The aim is a crystal with an effective hole mass of 0.43 mₑ, within 0.07 mₑ, chosen from 15 crystals of four elements. Candidates are calculated one by one with r2SCAN in VASP. For each candidate the minimum direct gap is already available from earlier calculations. I list them here.

```
candidate    structure  minimum direct gap (eV)
Y2GaTlO6            R3                      2.1
Ag6AsPS8            Pm                      1.1
KLiSn4Br10        I422                      2.7
Ti2SnPbO6         Amm2                      1.9
Li2MoGeO6          R-3                      2.9
Li2AlGaTe4          Pc                      2.2
Al2GaInSb4          Cm                      0.7
GaB2SbP2          P3m1                      0.6
BeCd4Te3Se2         Cm                      1.1
Li3LaAsP          P3m1                      1.2
AlInCu2Te4         I-4                      1.0
ZnCd2SeS2         Imm2                      1.6
KIn3Sb2Te2       P-4m2                      0.4
Al2InAsP2         P3m1                      2.2
LiYTi2O6        Pmn2_1                      3.4
```

Earlier results tell me that, for crystals of four elements, the effective hole mass mostly follows the minimum direct gap. This guides which candidate I try next.

1. For Li2MoGeO6, the first candidate, I find 1.95 mₑ.
2. Since the value lies above the target, I choose a crystal with a smaller minimum direct gap. This is AlInCu2Te4 (1.0 eV), which gives 0.23 mₑ.
3. A straight line through the last two results puts the target at a minimum direct gap of about 1.2 eV. Of the crystals left, Li3LaAsP comes nearest, at 1.2 eV, and it gives 0.40 mₑ.

This is close enough to the target of 0.43 mₑ, so I stop here with this crystal after three runs.